For SnS (rock salt), I'm looking for the pressure that gives a lattice parameter a of 5.72 Å ± 0.01 Å, using r2SCAN in GPAW 26.7.0. For this check, the available settings are 0, 1.5, 3 and 4.5 GPa, so the answer has to come from one of those.

At 4.5 GPa the result is 5.68 Å.

The value so far is too low. Since pressure usually shortens the lattice parameters, the next run goes to 1.5 GPa, which gives 5.76 Å.

A straight line through the last two runs reaches the target at about 3.0 GPa. The nearest available setting is 3 GPa, which gives 5.72 Å.

This one is inside the tolerance, and the search ends with three runs.